Which of 12 crystals of four elements has a transverse speed of sound of 4.835 km/s, to within 0.030 km/s? To answer this, the transverse speed of sound is calculated with PBE+D3(BJ) in VASP for one candidate at a time. The table below lists the volume per atom of each candidate, taken from earlier calculations.

| candidate | volume per atom (Å³) |
|---|---|
| YBiS2O (P4/nmm) | 21.0 |
| Ga4Te2SeS (Pm) | 26.5 |
| CaMgHN (I4_1md) | 13.0 |
| HgPb2TeS2 (P3m1) | 30.2 |
| BiPTe2S (R3m) | 26.0 |
| BeCdSeS (P3m1) | 20.5 |
| Ga4Te2SeS (Cm) | 26.4 |
| Cs2GaTlF6 (Fm-3m) | 19.8 |
| SrHgPBr (Pmm2) | 29.3 |
| ZnCd2SnO4 (Amm2) | 13.9 |
| AsPTe2Se (R3m) | 24.3 |
| Cs2NaGaF6 (Fm-3m) | 16.8 |

Previous results for crystals of four elements indicate that the transverse speed of sound is mostly lower where the volume per atom is larger. This relation informs the selection. The first calculation, for Ga4Te2SeS (Pm), gives a transverse speed of sound of 1.852 km/s. This result is too low, so a crystal with a smaller volume per atom is taken next: CaMgHN, with a volume per atom of 13.0 Å³. It gives 4.821 km/s. This crystal is therefore the one sought, and the search ends.